At which share of Sr replaced by Ba does the lattice parameter a of SrAlSiH (P3m1) reach 4.2498 Å, within 0.0060 Å? To answer this, calculations with PBEsol in Quantum ESPRESSO are run at several settings. For this question we are restricted to runs at 0, 33.3, 66.7 and 100 %.

The search opens with a run at 33.3 %, and the result is 4.2363 Å. So far the value is below the target. To learn which way to go, we make a second run at 0 %, and it returns 4.2034 Å. That step was in the wrong direction, and a run on the other side, at 66.7 %, yields 4.2681 Å. In the end, no setting qualifies. The target of 4.2498 Å falls between the results for the adjacent settings 33.3 % and 66.7 %, and both lie outside the tolerance. The closest result belongs to 33.3 %, namely 4.2363 Å, and linear interpolation between the two indicates that the target would be met at about 47 %.